For TiO2 (P4_2/mnm), the question is which pressure yields a band gap of 3.110 eV, within 0.009 eV. The answer is sought through G0W0@PBE calculations performed with VASP 6.6.1. The geometries were not optimised in these runs but taken from relaxations performed with PBE. The admissible settings are limited to 0, 3, 6 and 12 GPa.

The first run, at 0 GPa, gives 3.089 eV.

An extreme setting was used for the first run, and the resulting value fell short of the target. The remaining settings all lie on one side of it. Of these, 3 GPa came next and gave 3.112 eV.

This lies within the tolerance, and the search ends here.

An interpolation between the runs places the exact value of 3.110 eV at approximately 2.74 GPa.